# Screening crystals of space group P2/m for a target band gap

Which of 14 crystals of space group P2/m has a band gap of 2.469 eV, to within 0.200 eV? The band gap is calculated with GLLB-SC in GPAW, one candidate at a time. The crystal structures had been relaxed beforehand with r2SCAN. The mean atomic mass of each candidate is already known and is given in the table below.

| candidate | mean atomic mass (u) |
|---|---|
| Mg3HgF8 | 35.5 |
| BaCaMg4P4 | 39.9 |
| TaVO5 | 44.6 |
| Pb2TeSe | 155.2 |
| Mg3CdF8 | 28.1 |
| Pb8Se5S3 | 134.3 |
| Nb2O5 | 38.0 |
| Pb8TeSe6S | 143.2 |
| Mg6ZnCdO8 | 28.2 |
| Y4AsClO4 | 53.0 |
| Zr3SiO8 | 35.8 |
| SiSn3O8 | 42.7 |
| SiGe3O8 | 31.2 |
| Zr2SiGeO8 | 34.3 |

For crystals of space group P2/m, earlier results indicate that the band gap is mostly smaller where the mean atomic mass is higher. We let this steer the search. The search opens with Pb8Se5S3, which gives 1.006 eV. Since the value is too low, we choose Y4AsClO4, with a lower mean atomic mass of 53.0 u, and obtain 2.402 eV. So this is the crystal we were seeking, and no further candidates need be examined.